The question here is at which pressure the volume per atom of Al2O3 (C2/m) reaches 9.278 Å³, within 0.020 Å³, and calculations with PET-OMAD-S+D3(BJ) in UPET are used to answer it. It should be kept in mind that the available settings are restricted to 0, 2.5, 5, 7.5 and 10 GPa, and no calculation can be performed between or beyond them.

The first run, at 10 GPa, gives 8.831 Å³. It is known that pressure lowers the volume per atom. With the current value too low, this fixes the side on which the search must continue, and the run with 7.5 GPa returned 8.942 Å³. Drawing a straight line through the last two points, one expects the target near -0.1 GPa. The run at 0 GPa, the nearest setting to this, yields 9.280 Å³. This lies within the tolerance, and the search ends here.